Finding the biaxial strain in the (10-10) plane at which Ti3Al2W3C4 (P-3m1) reaches a given volume per atom

In this exercise we look for the biaxial strain in the (10-10) plane at which Ti3Al2W3C4 (P-3m1) has a volume per atom of 12.34 Å³, within 0.02 Å³. The calculations are done with PET-MAD-S 1.6 in UPET 0.3.1. Only the settings -2.25, -1.5, -0.75 and 0 % are open to calculation, so the search proceeds over this list alone.

Starting at 0 %, we find 12.38 Å³. At this stage the value is too high. It is known that stretching a crystal usually gives it more volume, and so the setting -0.75 % should bring the value closer to the target. The run gives 12.26 Å³. No available setting meets the tolerance. The target of 12.34 Å³ lies between the results for the neighbouring settings -0.75 % and 0 %, but both miss it by too much. Of the two, 0 % comes closest, giving 12.38 Å³, and a straight-line interpolation between them places the target at about -0.25 %.